Using UPET 0.3.1 with PET-OMAD-S, we locate the biaxial strain in the (001) plane at which Al3B5C (Amm2) reaches a density of 3.32 g/cm³ to within 0.02 g/cm³. The available settings are limited to -3, -1.5, 0, +1.5 and +3 %.

The first run, at 0 %, gives 3.22 g/cm³.

We know that stretching a crystal usually lowers its density. As the present value is too low, the search continues with -1.5 % and obtains 3.31 g/cm³.

This value is within the tolerance, which ends the search.